One at a time, candidates from 14 crystals that contain aluminium are calculated with r2SCAN in VASP, until one shows a formation energy of -2.404 eV/atom within 0.100 eV/atom. The table below lists the mean nearest-neighbour distance of every candidate, taken from earlier calculations.

\begin{tabular}{lrr}
\hline
candidate & structure & mean nearest-neighbour distance (Å) \\
\hline
Al2Ga3As5 & Imm2 & 2.453 \\
NbAl6Mo & P4/mmm & 2.692 \\
Al3Cu4Ag3 & P3m1 & 2.617 \\
AlIn2As3 & Imm2 & 2.517 \\
Ta2Al5Ru & P4/mmm & 2.712 \\
CaZrAl2O6 & P4/mmm & 1.967 \\
AlNiCu2 & Heusler & 2.477 \\
AlW3 & Immm & 2.678 \\
AlPd & CsCl type & 2.643 \\
Al2In2SbAs2P & P1 & 2.490 \\
InAlN2 & R3m & 1.949 \\
AlIn2SbP2 & P-3m1 & 2.715 \\
AlGaInSb2As & Pm & 2.591 \\
Sc2AlAg3O6 & C2/m & 2.000 \\
\hline
\end{tabular}

Earlier results for crystals that contain aluminium show that those with a larger mean nearest-neighbour distance mostly have a higher formation energy. This guides the choice of the next candidate.

For the first candidate, CaZrAl2O6, the result is -3.279 eV/atom. The value falls short of the target. Next is Sc2AlAg3O6, which has a larger mean nearest-neighbour distance (2.000 Å), and it gives -2.403 eV/atom. With this result the target is met, and the search among the crystals is complete.